Search among crystals of space group Fm-3m for a given band gap

Target for this search: a band gap of 4.08 eV, within 0.20 eV, among 10 crystals of space group Fm-3m. The candidates are calculated one by one with PBE in ABINIT. The following table gives the known mean atomic mass of each candidate.

| candidate | mean atomic mass (u) |
|---|---|
| K2PtBr6 | 84 |
| Rb2ScInF6 | 44 |
| Rb2SiF6 | 35 |
| Ca6TiO8 | 28 |
| SbF3 | 45 |
| Rb2TiCl6 | 48 |
| Ba2SnPbO6 | 70 |
| TiNb3 | 82 |
| Rb2HfCl6 | 62 |
| Rb2TeCl6 | 57 |

In earlier work on crystals of space group Fm-3m, crystals with a higher mean atomic mass have mostly shown a smaller band gap. The next candidate is chosen with this in mind.

The search began with TiNb3. Its band gap came out as 0.00 eV. The result falls short of the target. The next candidate is therefore Rb2ScInF6, whose mean atomic mass is lower at 44 u. Its result was 3.89 eV. The result matches the target of 4.08 eV, so this is the crystal that was looked for. The search took two runs.